### Au2Bi (cubic Laves): pressure needed for a chosen longitudinal speed of sound

This search looks for the pressure that brings the longitudinal speed of sound of Au2Bi (cubic Laves) to 3.280 km/s, within 0.020 km/s, using PBEsol in VASP. Possible settings: 0, 2, 4 and 6 GPa only.

A first calculation at 0 GPa yields 3.178 km/s. Since the first run was at the end of the range and already came out too low, the search can move in one direction only. 4 GPa gives 3.392 km/s. By a straight line through the last two points, the target lies at about 1.9 GPa. The run at 2 GPa, the closest setting available, gives 3.289 km/s. The search ends with this run, as the result lies within the tolerance.